**The formation energy of crystals of space group Cc and the search for a target value**

Which of 14 crystals of space group Cc has a formation energy of -0.605 eV/atom, within 0.040 eV/atom? To answer this, we run PET-MAD-S 1.6+D3(BJ) calculations in UPET 0.3.1, one candidate at a time. From earlier calculations, I already know the volume per atom of every candidate:

```json
[
  {"candidate": "YAlGaN3", "volume per atom (Å³)": 12.7},
  {"candidate": "GaInSb2", "volume per atom (Å³)": 31.4},
  {"candidate": "AlAuSeS", "volume per atom (Å³)": 22.3},
  {"candidate": "YGaInN3", "volume per atom (Å³)": 14.5},
  {"candidate": "TaNbP2", "volume per atom (Å³)": 15.6},
  {"candidate": "ZnSnAsP", "volume per atom (Å³)": 23.5},
  {"candidate": "AlGa2Sb3", "volume per atom (Å³)": 28.6},
  {"candidate": "Al3As2P", "volume per atom (Å³)": 21.8},
  {"candidate": "AlAgSeS", "volume per atom (Å³)": 22.4},
  {"candidate": "MgAg2GeTeS3", "volume per atom (Å³)": 23.7},
  {"candidate": "Hg4Se3S", "volume per atom (Å³)": 26.7},
  {"candidate": "AlCuSeS", "volume per atom (Å³)": 19.6},
  {"candidate": "ZnCdSb3I", "volume per atom (Å³)": 30.7},
  {"candidate": "ZnCd2Te3", "volume per atom (Å³)": 32.2}
]
```

Among crystals of space group Cc, a larger volume per atom mostly goes with a higher formation energy, according to earlier results. This guides which candidate I pick next.

Our first calculation treats YGaInN3 and gives a formation energy of -0.872 eV/atom.

To raise the result, we look for a crystal with a larger volume per atom. AlCuSeS, at 19.6 Å³, gives -0.877 eV/atom.

The rule of thumb fails for AlCuSeS, whose result lies further from the target. Clearly the volume per atom does not tell the whole story, and the search goes on. Since the last value is too low, the next candidate is MgAg2GeTeS3, with a larger volume per atom of 23.7 Å³. We obtain -0.580 eV/atom.

This matches -0.605 eV/atom within the tolerance, so the search ends here after three runs.